Tuning the volume per atom of RbI (rock salt) by pressure

Task: find the pressure at which the volume per atom of RbI (rock salt) reaches 52.51 Å³, within 0.30 Å³. Calculations with PBE in CP2K answer this. At 0, 0.5, 1 and 1.5 GPa a run is possible, and at no other setting.

A first calculation at 0.5 GPa returns 50.36 Å³. So far the result is too low, and pressure lowers the volume per atom. That points to 0 GPa, which gives 52.56 Å³. This lies within the tolerance. Done in two runs. By interpolation between runs, about 0.011 GPa would give exactly 52.51 Å³.